The question was what biaxial strain in the (010) plane brings the density of HfTiNb2O8 (Cmm2) to 6.31 g/cm³, give or take 0.02 g/cm³. I searched for the answer with PBEsol in VASP. The settings available to me are 0, +1.5, +3 and +4.5 %, and nothing in between.

I began with 0 %, which gave 6.46 g/cm³.

The value so far was too high. Since stretching a crystal usually lowers its density, I knew which side to go to, and the next run at +1.5 % gave 6.31 g/cm³.

That falls within the tolerance, so I did not need further runs. It took two runs in all.